A target minimum direct gap among crystals of space group C2/m that contain chlorine

We look for a crystal with a minimum direct gap of 1.512 eV, give or take 0.200 eV, among 12 crystals of space group C2/m that contain chlorine. Each candidate is calculated in turn with r2SCAN+D3(BJ) in GPAW. Structural relaxation was done beforehand with PBE+D3(BJ). Each candidate's mean atomic mass is already available and is shown in the table.

| candidate | mean atomic mass (u) |
|---|---|
| ZnCdCl4 | 53.27 |
| GaAuCl4 | 68.08 |
| CuBiCl4 | 69.05 |
| AuBiCl4 | 91.29 |
| CuSbCl4 | 54.52 |
| Mg2ZnCl6 | 36.30 |
| CaCdCl4 | 49.05 |
| InAuCl4 | 75.60 |
| InAgCl4 | 60.75 |
| GaCuCl4 | 45.84 |
| MgZnCl4 | 38.58 |
| AlCl3 | 33.33 |

In crystals of space group C2/m that contain chlorine, as earlier results show, the minimum direct gap mostly decreases as the mean atomic mass becomes higher. This served as our guide in the search.

Our first candidate, AlCl3, gives a minimum direct gap of 5.861 eV.

The result is above the target. We therefore pick GaAuCl4, whose mean atomic mass is higher at 68.08 u, and obtain 1.651 eV.

This is within the tolerance of the target value, so this crystal is the one we wanted and no further candidates need to be checked.